The aim was an electron affinity of 6.329 eV for SnO2 (rutile), within 0.020 eV, by varying the thickness of a film with (100) faces. Calculations used PBEsol in VASP. All structures were first relaxed with PBE. Only 4.8, 7.2, 9.7 and 12.1 Å are available as settings for the runs.

At 12.1 Å, the result is 6.723 eV. An extreme setting was tried first. It gave a value that was too high, which left settings on one side only. The second run, with 7.2 Å, gave 6.473 eV. The step was in the right direction but too short. A run at 4.8 Å gives 6.318 eV. The search stops here, since the result matches 6.329 eV within the tolerance.